### Which biaxial strain in the (001) plane gives Sr3NbGaO7 (I4mm) the band gap we want?

I want the band gap of Sr3NbGaO7 (I4mm) to come to 0.42 eV, within 0.01 eV, and I search for the biaxial strain in the (001) plane that achieves this with LDA calculations in SIESTA. The crystal structures come from an earlier relaxation with PBEsol. Keep in mind that the calculations cover just -2, -1, 0, +1 and +2 %. Values in between were not computed.

At 0 %, the first result is 0.37 eV. Too low, but from one point I do not know which way to move. A second run at +1 % gives 0.33 eV. Drawing a straight line through the last two results, I expect the target near -1.3 %. I run the closest available setting, -1 %, and get 0.42 eV. The result lies within the tolerance, so I am done after three runs.